Let us find the biaxial strain in the (10-10) plane at which AlCuO2 (P6_3/mmc) reaches a volume per atom of 10.191 Å³, to within 0.020 Å³. We try settings one at a time, calculating each with the unnamed plane-wave code at the HSE06 level. Keep in mind that results can be obtained for -0.8, 0, +0.8 and +1.6 % only, so those are the settings we can check.

We start at 0 %. The result is 9.958 Å³. The value so far is too low. Since stretching a crystal usually gives it more volume, the next setting should be +0.8 %. It gives 10.076 Å³. The last two runs define a straight line that meets the target at around +1.58 %. At +1.6 %, the closest setting, we get 10.196 Å³. The result falls within the tolerance, so the search is finished after three runs.

The runs described above are summarised below, from first to last.

```
strain (%)  volume per atom (Å³)
0                          9.958
0.8                       10.076
1.6                       10.196
```